**A search over films with (010) faces that contain oxygen for a chosen value of ionisation energy**

Which of 10 films with (010) faces that contain oxygen has an ionisation energy of 6.130 eV, to within 0.060 eV? We calculate the ionisation energy with PBEsol in CP2K 2026.2, one candidate at a time.

Below is the band gap of each candidate, taken from earlier calculations.

```
candidate,crystal structure,film,band gap (eV)
ZrHfO4(010),Pc,15.7 Å,3.7
V2CdO6(010),C2/m,7.2 Å,2.8
NbGaO4(010),P2/c,11.1 Å,2.5
SnSiO4(010),Cmmm,9.7 Å,1.2
HfSiO4(010),Cmmm,6.5 Å,2.1
Zn2CdO3(010),Imm2,15.0 Å,0.5
LaTaO4(010),Cmc2_1,7.3 Å,3.5
AlHO2(010),Pnma,4.3 Å,3.8
CdPbO2(010),P2_1/m,6.0 Å,1.9
Hf3TiO8(010),Immm,10.0 Å,2.3
```

We let earlier results for films with (010) faces that contain oxygen guide the choice. In those, a larger band gap mostly came with a higher ionisation energy.

1. First we calculate NbGaO4(010) and find 7.532 eV.
2. This is too high, so we turn to a crystal with a smaller band gap: SnSiO4(010), whose band gap is 1.2 eV. It gives 7.184 eV.
3. The value lies above the target. Moving to a smaller band gap, we calculate Zn2CdO3(010), whose band gap is 0.5 eV, and get 6.153 eV.

The search is finished, since this crystal comes close enough to 6.130 eV. It took three runs.